**Searching crystals that contain strontium for a chosen maximum zone-centre phonon frequency without LO shift**

We looked among 11 crystals that contain strontium for one whose maximum zone-centre phonon frequency without LO shift came to 362 cm⁻¹, within 20 cm⁻¹, calculating one candidate after another with SevenNet-0+D3(BJ) in SevenNet.

Below are the candidates together with their mean nearest-neighbour distance, as found in earlier calculations.

```
candidate   structure  mean nearest-neighbour distance (Å)
Sr2TiPbO6        I4/m                               2.1121
Sr2ZnBiP       P2_1/m                               2.6330
Sr2ZrSnO6        Amm2                               2.1959
SrHfAl2O6        Imm2                               1.9527
Sr2ZnTeO6        C2/m                               2.0723
Sr3Ca2O5         C2/m                               2.4458
BaSrZr2O6       Fm-3m                               2.2764
SrCaZr2O6        Imm2                               2.1636
Sr2Br2O          Cmmm                               2.7952
Sr2OF2           Cmmm                               2.4715
SrLi3InTe4      P-43m                               2.8578
```

Among crystals that contain strontium, a larger mean nearest-neighbour distance had mostly gone together with a lower maximum zone-centre phonon frequency without LO shift in earlier results. The search made use of this. First came Sr2ZnTeO6, and its maximum zone-centre phonon frequency without LO shift turned out to be 703 cm⁻¹. That was too high, so the next candidate had a larger mean nearest-neighbour distance: Sr2ZnBiP, with 2.6330 Å. It gave 360 cm⁻¹. This was the crystal in question, since its value lay within the tolerance of the target.